### Finding the strain along [001] under uniaxial stress that gives Ge3TeSeS (Cm) the wanted volume per atom

The question here is which strain along [001] under uniaxial stress gives Ge3TeSeS (Cm) a volume per atom of 25.01 Å³, within 0.02 Å³, and we settled it with PBE calculations in GPAW 26.7.0. Calculations are available only at 0, +0.8, +1.6 and +2.4 %, so the answer is limited to these settings.

Starting at +0.8 %, we obtain 24.90 Å³. Given that stretching a crystal usually gives it more volume, a value that is too low points toward +2.4 %, and the run there gave 25.13 Å³. By a linear estimate from the last two results the target lies near +1.57 %, so the next run was at +1.6 %, the closest available, giving 25.01 Å³. That is close enough to the target, 25.01 Å³, and the search stops here after three runs.

The table below lists all runs described above, in the order in which they were made.

| strain (%) | volume per atom (Å³) |
|---|---|
| 0.8 | 24.90 |
| 2.4 | 25.13 |
| 1.6 | 25.01 |